We look for the biaxial strain in the (0001) plane that brings the minimum direct gap of YAlO3 (R-3c) to 5.56 eV, allowing a tolerance of 0.02 eV. The calculations use rSCAN in VASP. Structural relaxation was carried out earlier with PBE and not repeated for these calculations. Calculations are available only at -2, -1, 0, +1 and +2 %, so the answer has to be one of these settings.

The search opens with a run at 0 %, which gives 5.68 eV.
Too high so far. Since one run alone does not show which way to go, a second one follows at +2 %, yielding 5.36 eV.
Fitting a straight line to the last two runs puts the target at about +0.8 %. We take +1 %, as close as we can get, and find 5.56 eV.
We have thus reached 5.56 eV within the tolerance, and the search finishes here.